Adjustment of the maximum zone-centre phonon frequency without LO shift of MoB2 (P6/mmm) by biaxial strain in the (0001) plane

The question addressed here is what biaxial strain in the (0001) plane gives MoB2 (P6/mmm) a maximum zone-centre phonon frequency without LO shift of 927 cm⁻¹, within 6 cm⁻¹. It is answered by a sequence of PET-OMAD-S calculations in UPET 0.3.1. Calculations are available only at the following settings: -3, -2, -1 and 0 %.

Starting at −3 %, the value obtained is 980 cm⁻¹. At the extreme setting used first, the value was too high. This leaves only the settings on one side to be tried. The run at −1 % gives 889 cm⁻¹.

The straight line defined by the last two runs meets the target at approximately −1.8 %. The next run is therefore made at −2 %, the nearest available setting, giving 931 cm⁻¹. This value meets the target of 927 cm⁻¹ within the tolerance, which concludes the search.